Tuning the volume per atom of ZrTiGe (Cmcm) by biaxial strain in the (001) plane

The question addressed here is at which biaxial strain in the (001) plane the volume per atom of ZrTiGe (Cmcm) comes to 18.33 Å³ within 0.06 Å³. Calculations with RPBE in the unnamed code provide the answer. Calculations are available only at the settings -2.4, -1.2, 0, +1.2 and +2.4 %.

The search begins at +1.2 %, where the result is 19.24 Å³.

Physical reasoning fixes the next step. The present value is too high, and stretching a crystal usually gives it more volume, so the search continues with -1.2 %, giving 18.64 Å³.

The last two runs, joined by a straight line, point to roughly -2.4 %. At -2.4 %, the closest setting that can be used, the result is 18.35 Å³.

This value lies within the tolerance of the target, so the search stops here.